### Worked example: the pressure at which LaAgO2 (P6_3/mmc) reaches a given volume per atom

We wish to know the pressure at which the volume per atom of LaAgO2 (P6_3/mmc) comes to 17.979 Å³, give or take 0.100 Å³. Calculations with PBE, carried out in VASP, will settle the question. It should be borne in mind that the computations are limited to 0, 5, 10 and 20 GPa.

A first calculation at 20 GPa yields 16.828 Å³.

It is known that pressure lowers the volume per atom. With the present result too low, that points us towards 10 GPa, and the calculation there gives 17.989 Å³.

That result is close enough to the target of 17.979 Å³, and the search ends after two runs.